The search covers 9 crystals of space group I-42m that contain sulfur. Goal: a formation energy of -0.5402 eV/atom, within 0.0200 eV/atom. Each candidate is run separately with PBE in Quantum ESPRESSO 7.5. For all candidates, the mean atomic mass is available beforehand:

```json
[
  {"candidate": "HfAu4S4", "mean atomic mass (u)": 121.62},
  {"candidate": "HfCu4S4", "mean atomic mass (u)": 62.32},
  {"candidate": "Li2Cu2SnS4", "mean atomic mass (u)": 43.10},
  {"candidate": "Mg4TeSe2S", "mean atomic mass (u)": 51.85},
  {"candidate": "Cu2ZnSnS4", "mean atomic mass (u)": 54.93},
  {"candidate": "Li2Cu2MoS4", "mean atomic mass (u)": 40.57},
  {"candidate": "Li3PS4", "mean atomic mass (u)": 22.50},
  {"candidate": "Li2TiCu2S4", "mean atomic mass (u)": 35.23},
  {"candidate": "HfAg4S4", "mean atomic mass (u)": 82.02}
]
```

Among crystals of space group I-42m that contain sulfur, those with a higher mean atomic mass mostly have a higher formation energy, according to earlier results. The choice follows that.

Starting with HfCu4S4 gives -0.5890 eV/atom. To bring the value up, the next candidate has a higher mean atomic mass: HfAg4S4 (82.02 u). It returns -0.5306 eV/atom. Done in two runs: this crystal is the one that was looked for.